The question is which of these 16 crystals of four elements has a maximum zone-centre phonon frequency without LO shift of 256 cm⁻¹, within 20 cm⁻¹. The maximum zone-centre phonon frequency without LO shift is calculated with MACE-MPA-0 in MACE, one candidate at a time. Earlier calculations already provide the volume per atom of all candidates:

| candidate | volume per atom (Å³) |
|---|---|
| HfTaNbC3 (P3m1) | 11.64 |
| In2Cu2Ag2Au3 (P3m1) | 17.53 |
| LaYSc2O6 (Fm-3m) | 13.24 |
| Cd2BiAsTe6 (P31m) | 32.81 |
| AlIn3Sb3N (P3m1) | 29.24 |
| HfV2SiC2 (P3m1) | 12.05 |
| Mg3Si2GeP6 (P31m) | 22.14 |
| ZrHf2Pb3O9 (Cmm2) | 14.78 |
| TiMoCN (P3m1) | 10.17 |
| Mn3In2Ru3C2 (P-4m2) | 13.35 |
| La2ScAl3O9 (P-3m1) | 10.64 |
| Zn3Sn2Se4S (Cm) | 23.60 |
| Y4BiSbS4 (P4/mmm) | 27.49 |
| AlGa5As2P4 (Cm) | 21.70 |
| GaIn2Bi2P (I-4m2) | 32.67 |
| CoNi2Cu3Sn2 (Pm) | 13.47 |

For crystals of four elements, earlier results link a larger volume per atom to a lower maximum zone-centre phonon frequency without LO shift in most cases. This is used to pick the next candidate. For Y4BiSbS4, the first candidate, the result is 311 cm⁻¹. The result is above the target, so I moved to a crystal with a larger volume per atom, namely GaIn2Bi2P at 32.67 Å³. It gives 258 cm⁻¹. That is within the tolerance, so this crystal is the one being looked for.